## Finding the biaxial strain in the (001) plane at which ZnTe (zinc blende) reaches a given mean nearest-neighbour distance

The problem is to find the biaxial strain in the (001) plane at which the mean nearest-neighbour distance of ZnTe (zinc blende) reaches 2.6178 Å, within 0.0020 Å. Calculations with PET-OMAD-S in UPET are used to answer it. The search is restricted to the settings at which runs can be performed, namely -1.5, 0, +1.5 and +3 %.

A first calculation at 0 % gives a value of 2.6301 Å.
We know from physics that stretching a crystal usually moves its atoms apart. With the present value too high, the appropriate next setting is −1.5 %, and the calculation there gives 2.6187 Å.
This value is close enough to 2.6178 Å, and the search is complete after two runs.